The electron affinity of films with (001) faces and a search for a chosen value

I tried to identify which of 14 films with (001) faces has an electron affinity matching 4.520 eV within 0.100 eV. For this I ran HSE06 calculations in VASP 6.6.1, one candidate at a time. For the geometry of each crystal I used structures relaxed earlier with PBE.

From earlier calculations, I already knew the band gap of each candidate. These values are listed here:

| candidate | crystal structure | film | band gap (eV) |
|---|---|---|---|
| ScN(001) | – | 11 Å, Sc at the surface | 1.02 |
| PbS(001) | rock salt | 9.0 Å | 1.54 |
| Zr3Ti3Se4O8(001) | – | 8 Å, Se at the surface | 1.93 |
| ZrTiO4(001) | P2_1 | 10.3 Å | 3.88 |
| MgO(001) | rock salt | 4.3 Å | 4.68 |
| Na2InCuP2(001) | P-4m2 | 21.3 Å | 0.80 |
| ScAlO3(001) | Pnma | 9.9 Å | 5.14 |
| Ge(001) | P4_32_12 | 5.3 Å, H-capped | 2.52 |
| Ge5Se2O8(001) | – | 9 Å, Se at the surface | 2.33 |
| LiCl(001) | rock salt | 15.4 Å | 7.06 |
| Ru2SiGe(001) | P2_1 | 9.7 Å | 0.41 |
| Sc3In2N5(001) | – | 11 Å, In at the surface | 1.20 |
| BiF3(001) | Pnma | 7.6 Å | 5.73 |
| GaN(001) | rock salt | 10.7 Å | 0.89 |

I chose the next candidate based on earlier results for films with (001) faces, where a larger band gap usually comes with a smaller electron affinity. I started with MgO(001), which gave 1.683 eV. Because the result was too low, I looked for a smaller band gap and chose Ru2SiGe(001) at 0.41 eV. I got 4.508 eV. This crystal is the one I was looking for, so the search ended there.